Problem: find the biaxial strain in the (010) plane at which the band gap of TiO2 (Pbca) reaches 4.64 eV within 0.01 eV. The band gap is calculated with PBE0 in VASP 6.6.1. The atomic positions and cell shapes come from an earlier relaxation with PBEsol. The set of permitted settings is restricted to -1.6, -0.8, 0, +0.8 and +1.6 %.

Run 1: at 0 %, result 4.59 eV. Since the result lies below the target and one run fixes no direction, a further run is made at +1.6 %. It yields 4.53 eV. From the last two runs a linear estimate gives about −1.33 %, so the next run is at −1.6 %, the nearest setting to it. It returns 4.64 eV. The deviation from 4.64 eV is within the tolerance. The search is complete after three runs.